# Finding the biaxial strain in the (0001) plane that gives Na2LiCuSe2 (P-6m2) a chosen mean nearest-neighbour distance

Goal: find the biaxial strain in the (0001) plane at which the mean nearest-neighbour distance of Na2LiCuSe2 (P-6m2) equals 2.630 Å to within 0.002 Å. Method: PBEsol calculations in VASP 6.6.1. The available settings are -1, -0.5, 0, +0.5 and +1 %. Values between them cannot be run.

The first setting tried is -0.5 %, which gives 2.622 Å. The next run uses 0 % and gives 2.631 Å. This choice follows from two facts: the value so far is too low, and stretching a crystal usually moves its atoms apart. This lies within the tolerance around the target, and the search is complete after two runs.